Which of the crystals of space group P3m1 has the wanted density

We have 10 crystals of space group P3m1. We want one whose density is 4.5 g/cm³, give or take 0.1 g/cm³. Candidates are calculated one by one with BLYP in VASP. The mean atomic mass is already known for every candidate. It is listed below.

\begin{tabular}{lr}
\hline
candidate & mean atomic mass (u) \\
\hline
MgSnN2 & 43 \\
ZrZnN2 & 46 \\
AlB2Sb3 & 69 \\
SiGe & 50 \\
NiSnN2 & 51 \\
ZrCdN2 & 58 \\
ZrCuN2 & 46 \\
GaAlN2 & 31 \\
MgZrN2 & 36 \\
B2PN & 17 \\
\hline
\end{tabular}

Earlier work on crystals of space group P3m1 helps here. In those crystals, the density mostly rises as the mean atomic mass rises. So we pick candidates accordingly. Our first choice is B2PN. The calculation gives 3.0 g/cm³. A higher mean atomic mass should bring the value up. So we try MgZrN2, at 36 u. The result is 4.5 g/cm³. MgZrN2 meets the target with 4.5 g/cm³. The search took two runs.